### The hunt through crystals of space group Fm-3m for a given refractive index

The goal is a crystal with a refractive index of 2.29, within 0.04, from a pool of 13 crystals of space group Fm-3m. Calculations with r2SCAN, run in the unnamed code, check the candidates one by one. Earlier calculations give the band gap of each candidate, as listed below.

```
candidate  band gap (eV)
Cs2ZrI6             2.10
Cs2ZrF6             7.89
Ba2TaAsO6           2.61
SrMgTi2O6           2.37
CaHfF6              8.25
Cs2ZrBr6            3.17
Cs2PtBr6            1.61
SiF3                4.64
Ba2TaAlO6           4.14
Cs2GeF6             7.37
Ba2ZrTiO6           2.81
Ba2YNbO6            3.53
Ba2TiSiO6           2.61
```

A pattern from earlier results for crystals of space group Fm-3m helps here: those whose band gap is larger mostly have a refractive index that is lower. The first candidate is Cs2ZrF6, with a refractive index of 1.44. Since the result is too low, the search turns to Ba2TaAsO6, whose band gap is smaller at 2.61 eV. Its result is 2.40. A straight-line estimate from the last two runs calls for a band gap of around 3.21 eV. Next comes Cs2ZrBr6, the nearest remaining candidate at 3.17 eV, which gives 1.79. The result is too low. Aiming higher, we pick a candidate with a smaller band gap, namely Ba2ZrTiO6 with 2.81 eV, and obtain 2.26. The answer is Ba2ZrTiO6: its value of 2.26 meets the target, found after four runs.